# Finding the strain along [111] under uniaxial stress that gives AlFe3 (Fm-3m) a chosen maximum atomic orbital moment

Calculations with PBEsol+SOC in VASP 6.6.1 are used to find the strain along [111] under uniaxial stress at which the maximum atomic orbital moment of AlFe3 (Fm-3m) comes to 0.055 μB, within 0.001 μB. All geometries had first been relaxed with PBEsol, a different method from the one used here. The available runs cover -3.6, -2.4, -1.2 and 0 % and nothing in between.

The first run, at -1.2 %, gives 0.058 μB. To see which way the value moves after a first result that is too high, we add a run at -3.6 % and obtain 0.052 μB.

The last two results, joined by a straight line, suggest about -2.4 %. At -2.4 %, the nearest setting on offer, the value is 0.055 μB. With the target reached within the tolerance, no further runs are needed. In total the search took three runs.